We search 14 crystals of four elements for a band gap of 4.035 eV, within 0.200 eV, calculating one candidate after another with r2SCAN as implemented in GPAW.

Each candidate's formation energy has been calculated before, and the values are gathered here.

```
candidate    structure  formation energy (eV/atom)
Hf3Nb2SiN6       P-3m1                     -1.1921
NaLuCo4O8        F-43m                     -1.7688
K6Au2Si5Ge3         Pm                     -0.2406
KIn2SbC           P4mm                      0.4110
Cs3Bi2AsF18        P-3                     -2.4926
YAlIn2N4          Ama2                     -0.7901
Ag5PS4Cl2         Amm2                     -0.4045
KNb2CuO6           R32                     -2.3796
Lu2TaNbO8           C2                     -3.4844
SrCu4CS          P-6m2                      0.4267
Zn2Ge2N3Cl3         R3                     -0.3635
HfSnPb2O6         Pmm2                     -2.1720
W2MoSi5Ge           Cm                     -0.2778
LaYTa2O8            C2                     -3.5230
```

Among crystals of four elements, earlier results indicate that the formation energy and the band gap tend to move in opposite directions. This is used to guide the choice.

First up is HfSnPb2O6, which gives 3.199 eV.

With the result below the target, we try Cs3Bi2AsF18, whose formation energy of -2.4926 eV/atom is lower. Its result is 3.753 eV.

That is too low, so we turn to a crystal with a lower formation energy: Lu2TaNbO8, whose formation energy is -3.4844 eV/atom. It gives 4.083 eV.

That settles it: this is the crystal the search set out to find.